**Screening films with (100) faces that contain oxygen for their ionisation energy**

We look among 12 films with (100) faces that contain oxygen for one with an ionisation energy of 7.93 eV, within 0.20 eV. The ionisation energy is calculated with HSE06@PBE in GPAW, one candidate after another. The crystal structures used here had been relaxed beforehand with PBEsol.

The table below lists the band gap of each candidate, as known from earlier calculations.

```
candidate       crystal structure                     film  band gap (eV)
NbNO(100)                  I4_1md                    3.9 Å           3.29
YNbO4(100)                   P2_1                   15.3 Å           4.53
Al2O3(100)                      –  12 Å, Al at the surface           6.21
Zr2SeO3(100)                    –  10 Å, Se at the surface           1.68
RbAuO2(100)                  Cmcm                    7.1 Å           2.64
HfGeO4(100)                  Cmmm                    6.5 Å           3.41
Al3InO6(100)                    –  12 Å, In at the surface           4.76
LaTaSi2O8(100)              I-4m2                    3.4 Å           3.78
ZrGeO4(100)                  Cmmm                    9.8 Å           2.38
TaAlO4(100)                  C2/m                    5.8 Å           6.32
RbNaLi2O2(100)             Pmn2_1                    6.9 Å           2.81
AlPO4(100)                    I-4                   10.1 Å           5.76
```

We know from earlier results that, within films with (100) faces that contain oxygen, a larger band gap usually comes with a higher ionisation energy, and we let this guide the choice.

1. Our first calculation is for Al2O3(100), and the result is 8.28 eV.
2. To bring the value down, the next candidate is AlPO4(100), with a smaller band gap, namely 5.76 eV. Its result is 9.74 eV.
3. Contrary to the rule of thumb, AlPO4(100) takes us further from the target. The band gap evidently does not decide the matter alone, and we continue. We are above the target, so a crystal with a smaller band gap comes next. For LaTaSi2O8(100), with 3.78 eV, the value is 7.94 eV.

With this value inside the tolerance, the search is complete after three runs, and this crystal is the one sought.